Finding a crystal with a set substitution energy among point defects in crystals that contain bismuth

Our task is to find, among 9 point defects in crystals that contain bismuth, a crystal whose substitution energy is -0.803 eV, within 0.100 eV. Each candidate is calculated in turn with SevenNet-0+D3(BJ), using SevenNet 0.13.0. Earlier calculations have already provided the change in volume per atom for all candidates. They are collected in the following table.

```
candidate    crystal structure                      defect  change in volume (%)
BiSbO4                    Cmmm   F-doped, cell of 24 atoms                   1.6
AlBiO3                     R3c  Hg-doped, cell of 40 atoms                   3.9
InBi3Se6                    Cm  Ti-doped, cell of 30 atoms                  -2.6
Bi3SbTe3Se3                 Cm  Ti-doped, cell of 30 atoms                  -1.8
Bi3SbTe5Se                  P1  Ti-doped, cell of 30 atoms                  -2.1
Bi2BrClO2                 Imma  Pb-doped, cell of 24 atoms                   1.6
BiTe                     P-3m1  Br-doped, cell of 36 atoms                   0.3
Bi2TeSe                   P3m1  Cl-doped, cell of 36 atoms                  -0.3
BiSe                     P-3m1  Cl-doped, cell of 36 atoms                   0.6
```

To choose the next candidate, we use a trend seen in earlier results for point defects in crystals that contain bismuth: where the change in volume per atom is larger, the substitution energy is mostly higher as well.

Starting with Pb-doped Bi2BrClO2, we obtain 0.801 eV. The result is above the target. We therefore try Br-doped BiTe, with a smaller change in volume per atom of 0.3 %, and obtain -0.742 eV. This value is within the tolerance, so this crystal is the one we wanted.